Target density of TiSi2 (Cmcm): scan over pressure

The question was at which pressure the density of TiSi2 (Cmcm) would come to 4.27 g/cm³, with a tolerance of 0.01 g/cm³. Calculations with PBEsol in the unnamed plane-wave code were used to answer it. The available settings were -1, 0, 0.3, 0.7, 1.5, 3, 5, 7.5 and 10 GPa, and no runs were made at other values.

At 3 GPa, the first calculation gave 4.23 g/cm³. Because pressure raises the density, a value that was too low pointed towards 10 GPa. The run at 10 GPa gave 4.41 g/cm³. A linear estimate from the last two runs put the target at about 4.56 GPa, so we ran at 5 GPa, the closest setting available. It gave 4.28 g/cm³. The value fell within the tolerance around the target of 4.27 g/cm³, which ended the search.